# A search for a target mean nearest-neighbour distance of YSc2In2N5 (Cm) by adjusting the biaxial strain in the (001) plane

Using MACE-MPA-0 in MACE 0.3.16, we search for the biaxial strain in the (001) plane that gives YSc2In2N5 (Cm) a mean nearest-neighbour distance of 2.2714 Å, within 0.0020 Å. The choice is limited to -3, -2, -1 and 0 %, because runs were possible only at these settings.

The first run, at −2 %, gives 2.2670 Å. Up to this point the value was too low. It is known that stretching a crystal usually moves its atoms apart, so the search moved to 0 % and obtained 2.2756 Å. A linear estimate based on the last two runs points to about −1.0 %. We therefore run at −1 %, the closest available setting, and obtain 2.2750 Å. Both −2 % and −1 % miss the target of 2.2714 Å, one from above and one from below, and no setting lies between them. The closer one is −1 %, which gave 2.2750 Å. Drawing a straight line between the two results gives about −1.5 % for the target.